Here the question was which of 12 crystals that contain selenium reaches a mean nearest-neighbour distance of 3.04 Å, to within 0.02 Å. The candidates were done one after another with MACE-MPA-0 in MACE 0.3.16. The mean atomic mass of every candidate was known beforehand. Here it is:

```json
[
  {"candidate": "Ge2SnSe3", "structure": "C2/m", "mean atomic mass (u)": 83.5},
  {"candidate": "Zn2CdSe2S", "structure": "Cm", "mean atomic mass (u)": 72.2},
  {"candidate": "Mg3Zn4CdSe8", "structure": "Pm", "mean atomic mass (u)": 67.4},
  {"candidate": "Ge2Sn2Te3Se", "structure": "Cm", "mean atomic mass (u)": 105.6},
  {"candidate": "CuSe", "structure": "NiAs type", "mean atomic mass (u)": 71.3},
  {"candidate": "LaSe", "structure": "rock salt", "mean atomic mass (u)": 108.9},
  {"candidate": "MnMo6Se8", "structure": "R-3", "mean atomic mass (u)": 84.2},
  {"candidate": "Pb5Te3Se2", "structure": "C2/m", "mean atomic mass (u)": 157.7},
  {"candidate": "NbBiSe4", "structure": "Cmmm", "mean atomic mass (u)": 103.0},
  {"candidate": "Cu3SeO2", "structure": "P-6m2", "mean atomic mass (u)": 50.3},
  {"candidate": "TiPbSe3", "structure": "P4mm", "mean atomic mass (u)": 98.4},
  {"candidate": "HfSn3Se2S6", "structure": "Cm", "mean atomic mass (u)": 73.7}
]
```

Earlier results for crystals that contain selenium show that those with a higher mean atomic mass mostly have a larger mean nearest-neighbour distance. That gives a sensible way to choose which candidate to try. Starting with Ge2Sn2Te3Se, the calculated mean nearest-neighbour distance is 2.88 Å. Too low, so the next choice is a crystal whose mean atomic mass is higher. That is LaSe, at 108.9 u, and it comes out at 3.05 Å. That is close enough to 3.04 Å, so the search stops with this crystal.